The aim here is to find the strain along [0001] under uniaxial stress at which MnCdTeSe (R3m) has a volume per atom of 28.88 Å³, to within 0.02 Å³. The runs were done with PBEsol in VASP 6.6.1. Calculations are available only at the following settings: -1, 0, +1 and +2 %.

A first calculation at 0 % yields 29.00 Å³.
The value so far is too high. Since stretching a crystal usually gives it more volume, the next setting to try is -1 %, which gives 28.87 Å³.
That is close enough to the target of 28.88 Å³, and the search ends.
By interpolation between the runs, the value would equal 28.88 Å³ at roughly -0.92 %.